This section records a search for the biaxial strain in the (0001) plane that brings the mean nearest-neighbour distance of Mg2AsI (R3m) to 2.6238 Å, with a tolerance of 0.0030 Å. All runs use PET-OMAD-S in UPET 0.3.1. Calculations are available only at the following settings: -3, -1.5, 0, +1.5 and +3 %.

At −3 %, the first run yields 2.5770 Å. The next run uses 0 % and gives 2.6078 Å. This choice follows from the value so far being too low, since stretching a crystal usually moves its atoms apart. A linear estimate based on the last two runs gives about +1.6 %. Taking the nearest available setting, +1.5 %, the result is 2.6229 Å. The result agrees with the target of 2.6238 Å within the tolerance, so the search stops here.